For 12 crystals of space group C2/m, the formation energy is calculated successively with LAK in VASP until one is found with a value of -1.48 eV/atom, within 0.10 eV/atom.

Earlier calculations provide the mean nearest-neighbour distance of each candidate, as listed in the following table.

| candidate | mean nearest-neighbour distance (Å) |
|---|---|
| TiNbRe2 | 2.72 |
| Sc2Sn2O7 | 1.98 |
| HfTiSn2O8 | 2.02 |
| Ti2SiGeO8 | 1.85 |
| Mg2Sb2O7 | 1.92 |
| Li5TaS5 | 2.46 |
| Al3Cu | 2.69 |
| Mg2Bi2O7 | 2.03 |
| Li5TaSe5 | 2.59 |
| CdPb5Te6 | 3.24 |
| Pb2SO5 | 1.79 |
| Li5TaO5 | 1.97 |

Prior results for crystals of space group C2/m suggest that the formation energy is mostly higher where the mean nearest-neighbour distance is larger, and the search makes use of this relation.

1. Starting with Mg2Sb2O7, the calculated formation energy amounts to -2.12 eV/atom.
2. Since the value falls short of the target, the search turns to a crystal with a larger mean nearest-neighbour distance, namely Mg2Bi2O7 (2.03 Å). The result is -1.54 eV/atom.

The value lies within the tolerance of the target, and the crystal sought has been identified after two runs.